Dependence of the band gap of ZnCdSeS (Pmc2_1) on the strain along [010] under uniaxial stress

To find the strain along [010] under uniaxial stress for which the band gap of ZnCdSeS (Pmc2_1) is 1.54 eV (within 0.01 eV), I ran a series of r2SCAN calculations in VASP 6.6.1. I took the geometries from a prior relaxation with PBEsol. Only -1.2, 0, +1.2 and +2.4 % can be used as settings.

Starting at 0 %, I obtain 1.58 eV. The value is too high. Since one run alone does not indicate the direction, I tried +2.4 % next and obtained 1.49 eV.

A linear estimate from the last two points gives about +1.1 %, so I chose the nearest available setting, +1.2 %. This yields 1.54 eV. This is within the tolerance of the target, so I stopped the search here.

Below, each run mentioned in the text appears in the order in which I performed it.

```
strain (%)  band gap (eV)
0                    1.58
2.4                  1.49
1.2                  1.54
```